**Which pressure brings Mg (hcp) to the target Debye temperature?**

Using PET-OMAD-S in UPET, we look for the pressure at which Mg (hcp) has a Debye temperature of 413.60 K, give or take 1.00 K. The settings we can compute are limited to 0, 0.5, 1 and 2 GPa.

The starting point is 0 GPa, with a result of 387.96 K. A first run at the outermost setting gave a value that was too low. The only way to go from there is toward the other end, so we tried 1 GPa next and got 402.51 K. Following a straight line through the last two runs, the target falls at about 1.76 GPa. So the next run is at 2 GPa, the nearest available setting, giving 414.05 K. This meets the target of 413.60 K within the tolerance, so no further runs are needed.